Determination of the biaxial strain in the (0001) plane at which LaYScAlO6 (R3) reaches a specified volume per atom

The following runs, performed with PBEsol in VASP, seek the biaxial strain in the (0001) plane that brings the volume per atom of LaYScAlO6 (R3) to 11.87 Å³, with a tolerance of 0.02 Å³. Calculations are available only at the following settings: -0.8, 0, +0.8 and +1.6 %.

At 0 %, the initial calculation yields 11.63 Å³.

So far the result is too low. It is known that stretching a crystal usually gives it more volume. The search therefore moves to +1.6 %, which yields 11.88 Å³.

This lies within the tolerance around the target of 11.87 Å³, and the search ends after two runs.